For Ge3C (R3m), we searched for the pressure yielding a lattice parameter c of 18.2971 Å within 0.0200 Å, with each run calculated at the PET-MAD-S 1.6 level in UPET. Runs can be carried out only at 0, 4, 8 and 12 GPa, with no intermediate settings.

The search starts at 12 GPa with a result of 17.8922 Å. With the current value too low, the choice of the next setting follows from the fact that pressure usually shortens the lattice parameters. Accordingly, 8 GPa is calculated next and yields 18.0022 Å. The linear estimate based on the last two runs is about -2.7 GPa, and the closest setting that can be used, 0 GPa, gives 18.2878 Å. Since this is within the tolerance, the search is complete after three runs.

A full record of these runs, arranged in the order in which they were performed, is given in the table that follows.

| pressure (GPa) | c (Å) |
|---|---|
| 12 | 17.8922 |
| 8 | 18.0022 |
| 0 | 18.2878 |